The question here concerns AlBN2 (P-4m2): for what biaxial strain in the (110) plane is its mean nearest-neighbour distance equal to 1.6990 Å, within 0.0010 Å? I address it with PET-OMAD-S, as implemented in UPET. The available data are limited to the settings -2, -1, 0, +1 and +2 %.

The run at 0 %, with which I began, gives 1.6925 Å. The search has so far produced a value that is too low. As stretching a crystal usually moves its atoms apart, the setting to try next is +2 %. Its result is 1.7041 Å.

Drawing a straight line through the two most recent points, I expect the target at about +1.1 %. The nearest setting I can use is +1 %, giving 1.6984 Å. The result falls within the tolerance, and three runs were enough to reach it.